# Locating the strain along [001] under uniaxial stress at which TiTaRu2 (P4/mmm) attains a required minimum optical phonon frequency

We sought the strain along [001] under uniaxial stress at which the minimum optical phonon frequency of TiTaRu2 (P4/mmm) reaches 125.00 cm⁻¹, within 1.00 cm⁻¹, using PBE calculations in VASP. Runs are available at -1, 0, +1 and +2 % and at no other settings.

A calculation at 0 % gives a value of 122.52 cm⁻¹. The value falls short of the target. To establish the direction of change, we ran a second calculation at +1 %, which yields 116.85 cm⁻¹.

The previous step increased the deviation from the target. The next setting, −1 %, lies on the opposite side and gives 127.34 cm⁻¹. No available setting meets the tolerance. The target, 125.00 cm⁻¹, lies between the results for the neighbouring settings −1 % and 0 %, of which −1 % comes closer, at 127.34 cm⁻¹. Interpolating linearly between them places the target at approximately −0.5 %.